## A search of films that contain carbon for a given minimum direct gap

Which of 12 films that contain carbon reaches a minimum direct gap of 1.63 eV, within 0.10 eV? Candidates are calculated one after another with PBE in Quantum ESPRESSO 7.5.

Earlier calculations give the mean nearest-neighbour distance for each candidate:

\begin{tabular}{lrrr}
\hline
candidate & crystal structure & film & mean nearest-neighbour distance (Å) \\
\hline
SrCO3(001) & Pnma & 12.8 Å & 1.55 \\
Li2CN2(100) & I4/mmm & 3.7 Å & 1.54 \\
ZrHfC2(10-10) & R-3m & 3.8 Å & 2.17 \\
Al4C3(11-20) & R-3m & 6.7 Å & 1.96 \\
Ge3C(11-20) & R3m & 3.7 Å & 2.02 \\
Sc2SeC(11-20) & P3m1 & 5.7 Å & 2.19 \\
SiCO4(110) & C222\_1 & 13.5 Å & 1.40 \\
Al2CS(11-20) & R-3m & 6.4 Å & 2.09 \\
Si5Ge2C(100) & I-4 & 13.2 Å & 2.13 \\
K2PdC2(11-20) & P-3m1 & 5.2 Å & 2.02 \\
Cs2PdC2(11-20) & P-3m1 & 5.7 Å & 2.16 \\
KCaCO3F(11-20) & P-6m2 & 7.7 Å & 1.78 \\
\hline
\end{tabular}

Among films that contain carbon, a larger mean nearest-neighbour distance has mostly gone with a smaller minimum direct gap in earlier results. The search uses this to choose candidates.

Candidate one, K2PdC2(11-20), yields 1.04 eV.

Al4C3(11-20) follows, chosen for its smaller mean nearest-neighbour distance of 1.96 Å. Result: 1.66 eV.

That meets the target within the tolerance. This crystal is the one sought, and the search ends here.